At which biaxial strain in the (001) plane does the volume per atom of SiGeSn2O8 (Cmmm) reach 10.851 Å³, within 0.030 Å³? MACE-MPA-0 calculations in MACE answer this. Calculations are available only at the following settings: 0, +1.5, +3 and +4.5 %.

At 0 %, the first run yields 10.647 Å³. It is known that stretching a crystal usually gives it more volume. As the value is too low, the search moves to +1.5 % and obtains 10.856 Å³.

The result meets the target of 10.851 Å³ within the tolerance, so no further run is needed. The search took two runs. Interpolation between the runs places exactly 10.851 Å³ at about +1.46 %.